The task: find the biaxial strain in the (0001) plane at which Tl3Br2Cl (P-6m2) has a mean nearest-neighbour distance of 3.349 Å, within 0.002 Å. We use PBE in VASP for each run. The calculations can be done at -2.4, -1.2, 0, +1.2 and +2.4 %. No other settings are available.

Our first setting is 0 %. It gives 3.329 Å. With the value too low, we look to what we know: stretching a crystal usually moves its atoms apart. This points to +1.2 %, which gives 3.342 Å.

A straight line through the last two runs reaches the target at about +1.8 %. The nearest available setting is +2.4 %. It gives 3.354 Å. The target of 3.349 Å is bracketed by +1.2 % and +2.4 %, which are neighbouring settings. Both results still fall outside the tolerance. We report +2.4 % as the closest, with 3.354 Å. If we draw a straight line between the two results, the target sits at about +1.9 %.